The aim here is to find the biaxial strain in the (0001) plane at which Ca3Ag3As2P (P-6) has a density of 5.82 g/cm³, give or take 0.02 g/cm³, using calculations with PBEsol in VASP 6.6.1. Only certain settings are open to the calculations here, namely -2.4, -1.2, 0, +1.2 and +2.4 %.

The opening run is made at 0 % and returns 5.72 g/cm³. Because stretching a crystal usually lowers its density, a value that is too low points towards -1.2 %. Running that setting yields 5.81 g/cm³. That lies within the tolerance, and no further runs are needed.